Finding the pressure at which Zr2Nb3N5 (R-3m) reaches a given lattice parameter a

Zr2Nb3N5 (R-3m): which pressure gives a lattice parameter a of 3.1710 Å, to within 0.0008 Å? Calculations with PBE in the unnamed plane-wave code should answer this. We are restricted to 0, 1.5, 3 and 4.5 GPa. Any other setting cannot be run.

At 4.5 GPa the result is 3.1651 Å.

The result is too low, and pressure usually shortens the lattice parameters. Moved to 3 GPa accordingly, which gives 3.1705 Å.

That meets the target of 3.1710 Å within tolerance. No further runs needed.